# A target volume per atom among crystals that contain chromium

The aim was to find, among 11 crystals that contain chromium, one whose volume per atom is 15.248 Å³ to within 0.500 Å³, calculating candidates one after another with PBE+D3(BJ) in the unnamed code. We already had the mean atomic mass of each candidate, listed here.

| candidate | mean atomic mass (u) |
|---|---|
| Cr2SiGeTe6 (R3) | 97 |
| CrBr2 (C2/m) | 71 |
| CrMoS6 (Pm) | 43 |
| CrF2 (P2_1/c) | 30 |
| TiCrI6 (R3) | 108 |
| CrMoSO5 (Pm) | 33 |
| CrWO6 (Pm) | 41 |
| CrO3 (Ama2) | 25 |
| CrMoSe6 (Pm) | 78 |
| Cr2S3O3 (Cmm2) | 31 |
| CrMoO6 (Pm) | 30 |

The choice is guided by earlier results for crystals that contain chromium, in which a higher mean atomic mass mostly came with a larger volume per atom.

1. For CrMoSe6, the first candidate, the volume per atom is 26.492 Å³.
2. The value is above the target, and the next candidate therefore has a lower mean atomic mass. For CrF2, with 30 u, the result is 13.245 Å³.
3. Since the result is too low, we chose CrWO6, whose mean atomic mass is higher at 41 u, and obtained 14.950 Å³.

CrWO6 meets the target with 14.950 Å³, after three runs in total.